## Searching among crystals that contain phosphorus for a chosen density

The aim is to find which of 15 crystals that contain phosphorus has a density of 4.342 g/cm³, within 0.200 g/cm³. The density is calculated for one candidate at a time, with PBE in GPAW 26.7.0.

The mean atomic mass of each candidate is already known and listed below.

| candidate | mean atomic mass (u) |
|---|---|
| Fe3NiP4 (Cm) | 43.77 |
| Ba2TaPO6 (P4/mmm) | 58.26 |
| CaCd2P2 (P-3m1) | 65.37 |
| Pb2PF (R-3m) | 116.09 |
| FeMoP2 (P-3m1) | 53.44 |
| CuP2 (P2_1/c) | 41.83 |
| MnNiPI (P3m1) | 67.88 |
| AlFePN (P3m1) | 31.95 |
| Si2GeP4 (P2_1/m) | 36.10 |
| LiGe2BiP4 (I-4) | 60.63 |
| SnP (P6_3/mmc) | 74.84 |
| InBPN (R3m) | 42.65 |
| LiPS3 (C2/m) | 26.82 |
| NaMnP (P4/nmm) | 36.30 |
| Cu3AsP2Cl2 (Fmm2) | 49.80 |

Earlier results for crystals that contain phosphorus show that those with a higher mean atomic mass mostly have a higher density. This guides the choice of candidates.

AlFePN is calculated first. The result is 3.507 g/cm³. A result that is too low calls for a higher mean atomic mass. The candidate InBPN has 42.65 u. It yields 5.020 g/cm³. A straight line through the last two points indicates a mean atomic mass of about 37.86 u, and NaMnP, whose mean atomic mass of 36.30 u is the nearest among the rest, returns 3.610 g/cm³. Line through the last two results: mean atomic mass ≈ 39.60 u. Nearest candidate left is CuP2 at 41.83 u. It gives 4.226 g/cm³. This value is within the tolerance. The search thus ends after four runs with this crystal.